Which of 16 crystals that contain indium has a Fermi velocity of 9.149 ×10⁵ m/s, to within 0.300 ×10⁵ m/s? We calculate the Fermi velocity for one candidate at a time, using LDA in SIESTA 5.4.2. For each candidate, the mean nearest-neighbour distance has been calculated before, and we gather these values in the table below.

| candidate | structure | mean nearest-neighbour distance (Å) |
|---|---|---|
| InTe | CsCl type | 3.28 |
| InAuO | P4/mmm | 2.32 |
| Mg3In | Cu3Au type | 3.12 |
| InBi | NiAs type | 3.10 |
| InSb | I-4m2 | 3.00 |
| In3Ag | I4/mmm | 3.13 |
| InHgO | P4/mmm | 2.37 |
| KInSeO | Pmm2 | 2.33 |
| In2Au | antifluorite | 2.80 |
| GaInSb2 | P4/mmm | 2.93 |
| InNiAg | I4mm | 2.63 |
| LiInAg2 | Heusler | 2.79 |
| InSi | zinc blende | 2.59 |
| InS | rock salt | 2.77 |
| ScInAg2 | Heusler | 2.86 |
| InCoCuAu | F-43m | 2.65 |

Among crystals that contain indium, earlier results show that a larger mean nearest-neighbour distance mostly goes with a higher Fermi velocity. This trend helps us decide which candidate to try next.

The search opens with In3Ag, whose Fermi velocity is 13.057 ×10⁵ m/s.

We are above the target and therefore move to a smaller mean nearest-neighbour distance. For InS, at 2.77 Å, we find 8.084 ×10⁵ m/s.

From a linear estimate through the last two results, the target should lie at a mean nearest-neighbour distance near 2.85 Å. Of the candidates still open, ScInAg2 at 2.86 Å is nearest. It gives 6.317 ×10⁵ m/s.

With ScInAg2 the value moved the wrong way, which shows that the mean nearest-neighbour distance is not the only thing that matters. We carry on. We are below the target and therefore move to a larger mean nearest-neighbour distance. For Mg3In, at 3.12 Å, we find 10.644 ×10⁵ m/s.

A straight line through the last two results puts the target at a mean nearest-neighbour distance of about 3.03 Å. Of the candidates left, InSb comes nearest with 3.00 Å, and it gives 12.247 ×10⁵ m/s.

The step to InSb went against the rule of thumb and away from the target. The mean nearest-neighbour distance alone does not settle the matter, so we go on. We are above the target and therefore move to a smaller mean nearest-neighbour distance. For GaInSb2, at 2.93 Å, we find 9.132 ×10⁵ m/s.

With this result the search ends, since the crystal matches the target of 9.149 ×10⁵ m/s.